**The volume per atom of InSi (I-4m2) and the pressure needed to reach a given value**

Our aim is to find the pressure at which InSi (I-4m2) has a volume per atom of 21.34 Å³, within 0.04 Å³. To this end we carry out a series of PET-OMat-S calculations in UPET. We should keep in mind that runs are possible only at 0, 0.5, 1, 1.5 and 2 GPa.

The first run, at 0 GPa, gives 21.62 Å³. So far the result is too high. Physics tells us that pressure lowers the volume per atom, and following that hint we move to 0.5 GPa, where the value comes out at 21.44 Å³.

By a linear estimate from the last two runs, the target should lie at about 0.78 GPa. The run at 1 GPa, the nearest setting available, gives 21.26 Å³. The target of 21.34 Å³ falls between the results for 0.5 GPa and 1 GPa, two adjacent settings, and neither is close enough to count. We therefore report the closer one, 1 GPa, with 21.26 Å³, and note that a linear estimate puts the target at about 0.78 GPa.